### Finding the pressure that gives ZnCrFeHg (P4mm) a chosen maximum atomic spin moment

MS2 calculations in VASP are used to find the pressure at which the maximum atomic spin moment of ZnCrFeHg (P4mm) equals 3.247 μB to within 0.003 μB. Before these calculations, all structures were relaxed with a different method, PBEsol. Runs are available at 0, 2, 4 and 8 GPa and at no other settings.

The search opens with a run at 0 GPa, which gives 3.256 μB. With the first run at a limit of the range and its value too high, the remaining choices all lie on one side. The run at 4 GPa yields 3.200 μB. The target lies between the results at 0 GPa and 4 GPa, so the next run is at 2 GPa, between them. It gives 3.241 μB. No setting reaches the target of 3.247 μB. It lies between the results for the neighbouring settings 0 GPa and 2 GPa, but neither is within the tolerance. The closest is 2 GPa, with 3.241 μB. A straight line between the two results would reach the target at about 1.2 GPa.